We calculate the longitudinal speed of sound of 10 crystals that contain tungsten one by one with PET-MAD-S 1.6 in UPET until one lands within 0.10 km/s of 4.58 km/s. Below, the table shows the mean atomic mass already available for all candidates.

| candidate | mean atomic mass (u) |
|---|---|
| Ta2NbW2C5 (R-3m) | 88 |
| Ru3WO8 (Pmmm) | 51 |
| WS2O (P6/mmm) | 66 |
| W3MoSi8 (P2/m) | 73 |
| NbW3 (Cmmm) | 161 |
| TaW2Mo (Pmmm) | 161 |
| VWB4 (Pmmm) | 46 |
| TaWMoC2 (R3m) | 97 |
| W2Mo5 (R-3m) | 121 |
| WMoSiGe3 (Amm2) | 88 |

Among crystals that contain tungsten, those with a higher mean atomic mass mostly have a lower longitudinal speed of sound, according to earlier results. We use this to choose the next candidate. The first calculation, for TaWMoC2, returns a longitudinal speed of sound of 5.72 km/s. The result exceeds the target. We move to a higher mean atomic mass and take NbW3 (161 u), which yields 4.52 km/s. The result lies within the tolerance, so this is the crystal we look for, found after two runs.